The question here is at which pressure the volume per atom of CoSbS3 (P4mm) reaches 18.54 Å³, within 0.08 Å³. It is answered with PBEsol calculations in VASP. Calculations for this entry are available only at 0, 2.5, 5 and 7.5 GPa.

The opening run is made at 2.5 GPa and comes out at 17.93 Å³. The value so far is too low, and since pressure lowers the volume per atom, the next setting to try is 0 GPa, which gives 18.59 Å³. The value is close enough to the target of 18.54 Å³, which ends the search after two runs. Between the runs, the value should pass through exactly 18.54 Å³ at about 0.19 GPa.